The aim is to find the share of Se replaced by S for which Ga2Se3 (Cc) has a density of 4.2 g/cm³, with a tolerance of 0.1 g/cm³. Each run is a calculation with PBE in GPAW 26.7.0. Results can be looked up for the settings 0, 33.3, 50, 83.3 and 100 %, but not for any intermediate setting.

The first run, at 33.3 %, gives 4.4 g/cm³.

This value is too high. With only one run we cannot tell in which direction to move, so we try 83.3 % next and get 3.7 g/cm³.

A straight line through the last two runs reaches the target at about 48 %. The nearest setting available is 50 %, which gives 4.2 g/cm³.

With this result the target of 4.2 g/cm³ is met, and the search ends.